## Finding the pressure that gives AlGa7N8 (Cm) a target minimum direct gap

The question here is at which pressure the minimum direct gap of AlGa7N8 (Cm) reaches 3.365 eV, within 0.010 eV. We answer it with mBJ calculations in VASP. The structures used here were relaxed beforehand with r2SCAN. The settings available for a run are 0, 2, 4, 6 and 8 GPa, and nothing in between.

Running at 0 GPa first, we obtain 3.297 eV. With the first run at the end of the range already too low, every remaining candidate lies on one side. The workflow picks 4 GPa and obtains 3.419 eV. Drawing a straight line through the last two points puts the target near 2.2 GPa. We run at 2 GPa, the closest setting we can use, and get 3.359 eV. Since the value is within the tolerance, the workflow stops at this point.